This section determines, by calculation with PBEsol+D3(BJ) in SIESTA 5.4.2, the thickness of a film with (110) faces that gives Cs2SnCl6 (Fm-3m) a band gap of 2.61 eV to within 0.01 eV. The geometries on which these values rest were obtained by relaxation with r2SCAN. At settings other than 3.7, 7.3, 11 and 14.6 Å, no runs could be done.

At 3.7 Å, the first calculation yields 3.09 eV. At the outermost setting the first result exceeds the target. The remaining candidates all lie on one side of it, so 7.3 Å follows, with the result 2.89 eV. The last step went in the right direction but not far enough. The next run is at 11 Å, further along, and gives 2.60 eV. This result is close enough to the target of 2.61 eV, so the search stops here, after three runs in total.